Question: at which biaxial strain in the (100) plane does the mean nearest-neighbour distance of BaCaSb4 (Pm) reach 3.062 Å, within 0.001 Å? Answered by calculations with PBEsol in VASP. Runs can be made only at -3, -2, -1 and 0 %.

Starting at 0 %: 3.088 Å. It is known that stretching a crystal usually moves its atoms apart. With the value too high, the search moves to −2 %, which gives 3.071 Å. Estimate (straight line, last two runs): −3.1 %. Available setting closest to it: −3 %, with 3.063 Å. This is close enough to the target, and the search ends here after three runs.